Candidates among crystals that contain titanium for a set elastic constant C11

The search covers 8 crystals that contain titanium. The goal is an elastic constant C11 within 10.00 GPa of 519.19 GPa, computed with PBEsol in the unnamed plane-wave code for one candidate after another.

The table lists the formation energy of each candidate, taken from earlier calculations.

| candidate | structure | formation energy (eV/atom) |
|---|---|---|
| TiVIrMo | F-43m | -0.536 |
| Ti3AlRu2 | P4/mmm | -0.602 |
| TiGa2Ag | P-6m2 | -0.244 |
| Ti4NbRu5 | P4/m | -0.648 |
| TiTaAlW | P4mm | -0.222 |
| TiTa2NbC4 | I-4m2 | -0.775 |
| TiTaIr2 | P4/mmm | -0.723 |
| TiTaW2 | P4mm | -0.019 |

Earlier results for crystals that contain titanium show that those with a higher formation energy mostly have a lower elastic constant C11. This guides the choice. The first calculation, for Ti3AlRu2, gives an elastic constant C11 of 317.65 GPa. The last result is below the target, so TiTa2NbC4 follows, whose formation energy of -0.775 eV/atom is lower. It yields 723.56 GPa. A straight line through the last two results puts the target at a formation energy of about -0.688 eV/atom. Of the remaining candidates, TiTaIr2 comes nearest (-0.723 eV/atom) and gives 463.11 GPa. The search ends without a match. Based on the results so far and the rule guiding the search, the wanted crystal should have a formation energy between -0.775 eV/atom and -0.723 eV/atom, but none of the untried candidates falls in that range. The closest result was that of TiTaIr2, at 463.11 GPa.